Among 13 crystals of space group I4mm, we are looking for a volume per atom of 11.7 Å³, within 0.4 Å³, calculating one candidate after another with PBEsol in the unnamed code. Below is the mean atomic mass for every candidate, known before the search starts.

```
candidate       mean atomic mass (u)
Ba3SrZr2Hf2O12                    62
SrYCoO4                           43
SnPb2SeS2                        113
BaAl2AuGe                         92
ZrTaCu                           112
SrIrGe3                          100
HfTiSn2O6                         56
LaBC                              54
SrZnOsO4                          58
Ta4SeS3N4                         80
HfMoO5                            51
ZrHfAlN3                          56
EuAl3Pt                           86
```

Previous calculations on crystals of space group I4mm show a pattern: where the mean atomic mass is higher, the volume per atom is mostly larger as well. This steers our choice.

First up is SrIrGe3, with a volume per atom of 19.9 Å³.

To bring the value down to the target, we chose a crystal with a lower mean atomic mass, namely HfTiSn2O6 at 56 u. The result is 13.3 Å³.

Going by a linear estimate from the last two results, the target lies at a mean atomic mass of about 45 u. The best match left is SrYCoO4 at 43 u, giving 11.6 Å³.

This is the one we were looking for, found after three runs.